To find the share of Ti replaced by Hf that gives Ti3VO8 (Cm) a lattice parameter a of 12.2589 Å (within 0.0300 Å), I ran UPET 0.3.1 with PET-OMat-S+D3(BJ) at several settings. The calculations can only be done at 0, 33.3, 66.7 and 100 %, so those are the values to pick from.

The starting point was 33.3 %, which gave 12.5378 Å.
That is too high. One run doesn't tell which way to go, so I ran a second one at 0 %. It gave 12.2728 Å.
This lies within the tolerance of the target. The search took two runs.